The aim here is to find the strain along [001] under uniaxial stress that gives BaTiO3 (cubic perovskite) a volume per atom of 12.742 Å³, within 0.010 Å³. I ran the calculations with PET-MAD-S 1.6+D3(BJ) in UPET. Runs can be done at -2, -1, 0, +1 and +2 % and at no other setting.

At 0 %, the first run gave 12.617 Å³. At this point the result was too low. It is known that stretching a crystal usually gives it more volume, and that told me which side to search on. The next setting was +2 %, with a result of 12.746 Å³. Since this lies within the tolerance, no further runs were needed. The search took two runs in total.